The task is to find the thickness of a film with (110) faces at which CdS (zinc blende) has a band gap of 1.667 eV, to within 0.010 eV. The calculations use PBEsol in VASP. Keep in mind that runs are possible only at 6.2, 8.3, 10.4 and 12.5 Å.

We start at 12.5 Å and obtain 1.472 eV.

The first run used a setting at one end of the range, and its value came out too low. That leaves only settings on one side, so the next run uses 10.4 Å, which gives 1.547 eV.

We keep going the same way, to 8.3 Å, and obtain 1.666 eV.

With this, we are within the tolerance of the target, and no further runs are needed.